# Finding a crystal with the wanted formation energy among crystals of space group I-4

The question was which of 9 crystals of space group I-4 had a formation energy of -2.4858 eV/atom, within 0.1000 eV/atom. I calculated the formation energy for one candidate at a time with LDA in ABINIT.

Earlier calculations had given the volume per atom for every candidate, listed below.

\begin{tabular}{lr}
\hline
candidate & volume per atom (Å³) \\
\hline
SrMo2PbO8 & 13.9 \\
ZnGaInTe4 & 30.0 \\
ZnAl2Se4 & 22.7 \\
Ba2WMoO8 & 15.8 \\
ZnAlInSe4 & 24.0 \\
Zr2SiGeO8 & 9.8 \\
ZnIn2Te4 & 31.6 \\
CaMo2PbO8 & 13.1 \\
AlGaCdS4 & 21.2 \\
\hline
\end{tabular}

Earlier results for crystals of space group I-4 showed that those with a larger volume per atom mostly had a higher formation energy, so I used that to guide the choice.

My first pick was Zr2SiGeO8, with a result of -3.2368 eV/atom. Since the value was too low, I went for SrMo2PbO8, with a larger volume per atom of 13.9 Å³. It came out at -2.4694 eV/atom. That matched the target of -2.4858 eV/atom within the tolerance, which made this crystal the answer.